Here I looked for the biaxial strain in the (0001) plane that gives Os (hcp) a c-axis product of resistivity and mean free path of 4.317 ×10⁻¹⁶ Ω m², allowing a deviation of 0.007 ×10⁻¹⁶ Ω m². All runs used PBEsol in the unnamed code. One thing to be aware of is that the setting cannot be varied freely. Runs are possible at -1.6, -0.8, 0, +0.8 and +1.6 % and at no other values.

The first run, at 0 %, gives 4.298 ×10⁻¹⁶ Ω m². The value is too low, but a single run cannot show which way the setting should change. A second run at −0.8 % gives 4.247 ×10⁻¹⁶ Ω m². This took the result further from the target. The next run is therefore on the other side, at +1.6 %, giving 4.378 ×10⁻¹⁶ Ω m². From the last two runs, a linear estimate gives about +0.48 %. Taking the nearest available setting, +0.8 %, the result is 4.335 ×10⁻¹⁶ Ω m². The search ends without a match. The target of 4.317 ×10⁻¹⁶ Ω m² falls between the results for the neighbouring settings 0 % and +0.8 %, and both miss it by more than the tolerance. +0.8 % comes closest, with 4.335 ×10⁻¹⁶ Ω m². Interpolating linearly, the target would be reached at roughly +0.41 %.